The question is at which biaxial strain in the (0001) plane the mean nearest-neighbour distance of LaGa2 (P6/mmm) reaches 2.769 Å, within 0.003 Å. I answer it with PBEsol calculations in SIESTA. The protocol allows runs at -1.5, -0.75, 0, +0.75 and +1.5 % and at no other settings.

Run 1 is at 0 %. It gives 2.753 Å. So far the value is too low. It is known that stretching a crystal usually moves its atoms apart. I therefore choose +1.5 % as the next setting and obtain 2.782 Å. I estimate the target at about +0.83 % with a straight line through the previous two runs. Running at +0.75 %, the nearest setting, I obtain 2.768 Å. The result lies within the tolerance. I end the search after three runs.